The task is to find, among 10 crystals that contain palladium, one whose mean nearest-neighbour distance is 2.3650 Å within 0.0100 Å. Candidates are calculated one by one with SevenNet-l3i5, using SevenNet 0.13.0.

As a guide, the known mean atomic mass of each candidate is collected in the table that follows.

| candidate | structure | mean atomic mass (u) |
|---|---|---|
| CoNiPd2 | Cm | 82.62 |
| Fe2Pd | P6_3/mmc | 72.70 |
| BaLaPd4As4 | C2/m | 100.16 |
| Ni2Pd | P-6m2 | 74.60 |
| NiPdSi | P3m1 | 64.40 |
| NiPd | P-3m1 | 82.56 |
| MnFe2Pd | P3m1 | 68.26 |
| Co3Pd | Imm2 | 70.80 |
| PdPt | CsCl type | 150.75 |
| Pd2BC2 | I4/mmm | 49.53 |

Among crystals that contain palladium, a higher mean atomic mass has mostly gone together with a larger mean nearest-neighbour distance in earlier results, and the search makes use of this.

1. The first candidate is CoNiPd2, whose mean nearest-neighbour distance comes out at 2.5424 Å.
2. Being too high, the value points to a lower mean atomic mass. Accordingly, NiPdSi (64.40 u) is calculated next, giving 2.3692 Å.

This crystal is the one sought, and the search ends after two runs.